**Looking for a target elastic constant C11 among crystals that contain mercury**

Goal: among 13 crystals that contain mercury, find one whose elastic constant C11 is 55.9 GPa, allowing 2.0 GPa either way. We run PET-MAD-S 1.6+D3(BJ) in UPET 0.3.1 for one candidate at a time. We start from the mean nearest-neighbour distance of the candidates, which earlier calculations have already provided.

| candidate | structure | mean nearest-neighbour distance (Å) |
|---|---|---|
| Hg3SeS2 | R3 | 2.570 |
| KHgSb | P6_3/mmc | 3.093 |
| ZnHgSeS | R3m | 2.444 |
| CdHg4Te5 | R3m | 2.825 |
| CdHg4S5 | R3m | 2.548 |
| HgTe | zinc blende | 2.830 |
| HgTe | wurtzite | 2.825 |
| Hg7Se3S4 | R3m | 2.587 |
| Zn3HgS4 | P3m1 | 2.346 |
| Zn2Cd3HgSe6 | P3m1 | 2.545 |
| CdHgI4 | P-4m2 | 2.814 |
| MgBeHgS3 | P3m1 | 2.291 |
| HgSe | zinc blende | 2.669 |

Among crystals that contain mercury, a larger mean nearest-neighbour distance has mostly gone together with a lower elastic constant C11 in earlier results, which helps guide the choice here.

The first candidate is Hg3SeS2, and its elastic constant C11 comes out as 69.6 GPa.

Too high, so the next candidate should have a larger mean nearest-neighbour distance. We take HgSe (2.669 Å) and get 55.7 GPa.

So this crystal matches within the tolerance, and the search stops here.